The aim was to find the thickness of a hydrogen-capped film with (110) faces at which the ionisation energy of SiSn (zinc blende) reached 4.61 eV within 0.02 eV. This was determined from PBE calculations in GPAW. The grid of settings comprised 4.3, 6.4, 8.6 and 10.7 Å only.

A first calculation was made at 4.3 Å and gave 5.01 eV. A value that was too high came from the first run, which used an extreme setting. The remaining settings all lay on one side, so 6.4 Å was taken next, with a result of 4.74 eV. The change was in the right direction but insufficient. Continuing to 10.7 Å gave 4.56 eV. The target lay between the results at 6.4 Å and 10.7 Å, so the next run was made at 8.6 Å, between them. It gave 4.62 eV. This lay close enough to the target of 4.61 eV, and the search stopped after four runs.